Using VASP with PBE+D3(BJ), we search for the strain along [001] under uniaxial stress at which the mean nearest-neighbour distance of GaCuS2 (P4/mmm) equals 2.402 Å within 0.003 Å. The runs are restricted to -2.4, -1.6, -0.8 and 0 %, and no other settings can be used.

The first calculation is made at 0 % and gives 2.463 Å.

Our value is too high. It is known that stretching a crystal usually moves its atoms apart, so the search continues with -1.6 %. This gives 2.423 Å.

A straight line through the last two runs reaches the target at about -2.44 %. The nearest available setting is -2.4 %, which gives 2.403 Å.

This is within the tolerance, so the search stops here.